# Adjustment of biaxial strain in the (001) plane to reach a prescribed density for Al8CuRuMo2 (Pmm2)

The biaxial strain in the (001) plane at which the density of Al8CuRuMo2 (Pmm2) reaches 4.667 g/cm³ within 0.010 g/cm³ is sought. It is determined by PET-OMAD-S calculations with UPET 0.3.1. Only -2, -1, 0, +1 and +2 % are supported as settings for new runs.

Starting at 0 %, the result is 4.519 g/cm³. It is known that stretching a crystal usually lowers its density. With the current value too low, −1 % was therefore chosen next, and 4.590 g/cm³ was obtained. From a straight line through the last two results, the target is expected at about −2.1 %. The run at −2 %, the nearest possible, gives 4.664 g/cm³. This is within the tolerance, and the search ends.